What strain along [100] under uniaxial stress brings the uniaxial stress of Ti8Si7Ge (P2/m) to a target value

The question is at which strain along [100] under uniaxial stress the uniaxial stress of Ti8Si7Ge (P2/m) reaches 0.32 GPa, within 0.10 GPa. I answered it with calculations using PBE in GPAW. Keep in mind that calculations could only be done for -2.4, -1.2, +1.2 and +2.4 %.

At -1.2 %, the first calculation comes out at -0.87 GPa. So far the result is too low, and more stretching needs more tensile stress. That points to +1.2 %, and running it gave 0.27 GPa. That matches 0.32 GPa within tolerance, so the search is done.